Here the question is which of 12 films that contain aluminium reaches an ionisation energy of 5.57 eV, within 0.07 eV. The candidates are calculated with PBEsol in VASP, one at a time.

The table below lists the band gap of each candidate, taken from earlier calculations.

| candidate | crystal structure | film | band gap (eV) |
|---|---|---|---|
| AlGa3As2P2(010) | Cm | 7.9 Å | 1.0 |
| Al2Ga2SiO8(001) | C2/m | 22.3 Å | 1.8 |
| Al2Ga3Sb4As(010) | Cm | 8.6 Å | 0.6 |
| Al3AsP2(11-20) | P3m1 | 7.8 Å | 1.2 |
| AlAgO2(11-20) | P6_3/mmc | 4.3 Å | 1.5 |
| AlGa2In2As5(010) | Cm | 6.2 Å | 0.4 |
| AlInSbAs(11-20) | P3m1 | 8.6 Å | 1.2 |
| AlGa2Sb2As(010) | Imm2 | 8.5 Å | 0.6 |
| AlIn4AsP4(11-20) | R3m | 6.2 Å | 0.5 |
| AlInP2(11-20) | P3m1 | 8.0 Å | 1.7 |
| Al2InSb3(010) | Imm2 | 13.3 Å | 0.5 |
| Al2BN3(10-10) | – | 8 Å, B at the surface | 3.3 |

Among films that contain aluminium, earlier results show a general pattern: where the band gap is larger, the ionisation energy is mostly higher as well. This helps guide the search. First we calculate Al2InSb3(010) and obtain 4.73 eV. As the value falls short of the target, a crystal with a larger band gap is chosen next. This is AlAgO2(11-20), at 1.5 eV, and the result is 5.30 eV. A straight line through the last two results puts the target at a band gap of about 2.0 eV. Of the remaining candidates, Al2Ga2SiO8(001) comes nearest, with 1.8 eV, and gives 6.68 eV. A linear estimate from the two most recent results suggests a band gap of roughly 1.6 eV. The closest candidate left is AlInP2(11-20), at 1.7 eV, which yields 5.60 eV. For AlInP2(11-20) we obtain 5.60 eV, which meets the target. In total the search needed four runs.